To find which of 11 crystals of space group Im-3 that contain oxygen has a net spin moment per atom outside the frozen 4f shells of 1.41 μB within 0.05 μB, we run PBE+U calculations in VASP 6.6.1, one candidate at a time.

From earlier calculations, we have the following values of volume per atom for the candidates.

| candidate | volume per atom (Å³) |
|---|---|
| PrFe4Co3O12 | 10.53 |
| ErCr7O12 | 10.44 |
| PrMn4Fe3O12 | 10.69 |
| NdMn7O12 | 10.82 |
| HoMn4Cr3O12 | 10.48 |
| DyCo3Ni4O12 | 9.70 |
| PrMn4Cu3O12 | 10.41 |
| TmAl4Ni3O12 | 9.18 |
| TbCo7O12 | 9.20 |
| NdMn4Cu3O12 | 10.37 |
| SmMn4Cu3O12 | 10.30 |

Earlier results for crystals of space group Im-3 that contain oxygen show that those with a larger volume per atom mostly have a larger net spin moment per atom outside the frozen 4f shells, which helps guide the choice here. Our first calculation, for SmMn4Cu3O12, yields 0.80 μB. The value falls short, so we move to NdMn7O12, with a larger volume per atom of 10.82 Å³, and obtain 1.40 μB. That makes it the crystal the search was after, and it ends after two runs.